Tuning the mean nearest-neighbour distance of Ru (hcp) by means of the biaxial strain in the (10-10) plane

At what biaxial strain in the (10-10) plane does the mean nearest-neighbour distance of Ru (hcp) reach 2.657 Å, to within 0.003 Å? This is answered with a series of r2SCAN calculations in GPAW. Calculations can be carried out only at -1.5, -0.75, 0, +0.75 and +1.5 %, so any answer is restricted to these settings.

At 0 %, the initial run yields 2.644 Å.

At this point the result is too low. It is known that stretching a crystal usually moves its atoms apart, so the search moves to +1.5 %, obtaining 2.666 Å.

The last two runs, joined by a straight line, point to about +0.89 %. Running at the nearest available setting, +0.75 %, gives 2.655 Å.

The result is close enough to 2.657 Å, and the search stops here after three runs.